Question: which of 14 crystals that contain silicon has a minimum direct gap of 6.0 eV, within 0.3 eV? The minimum direct gap is calculated for one candidate at a time with PBEsol+D3 in SIESTA.

The table below lists the mean nearest-neighbour distance of each candidate, taken from earlier calculations.

| candidate | structure | mean nearest-neighbour distance (Å) |
|---|---|---|
| Cs2SiF6 | Fm-3m | 2.024 |
| Na2SiO3 | Cmc2_1 | 1.845 |
| SiPbCS | R3m | 2.039 |
| SiC | wurtzite | 1.888 |
| CdCu2SiSe2S2 | Fmm2 | 2.266 |
| SiC | P6_3mc | 1.890 |
| SiO2 | P6_222 | 1.622 |
| BaGaSiH | P3m1 | 2.126 |
| ZnCdSi2As4 | I-4 | 2.404 |
| K2SiF6 | Fm-3m | 1.958 |
| ZnSiN2 | Pna2_1 | 1.814 |
| SiO2 | rutile | 1.769 |
| SiBPN4 | R3 | 1.503 |
| SrGaSiH | P3m1 | 2.098 |

For crystals that contain silicon, earlier results link a larger mean nearest-neighbour distance to a smaller minimum direct gap in most cases. The choice of candidates follows that trend.

First up is CdCu2SiSe2S2, at 0.9 eV.

The value is below target. A smaller mean nearest-neighbour distance should help, so SiO2 (rutile) (mean nearest-neighbour distance 1.769 Å) was run next and gives 5.3 eV.

The next choice follows a straight line through the last two results, which reaches the target at a mean nearest-neighbour distance near 1.690 Å. Nearest remaining is SiO2 (P6_222) (1.622 Å), with 5.9 eV.

Since this crystal fits, the search stops after three runs.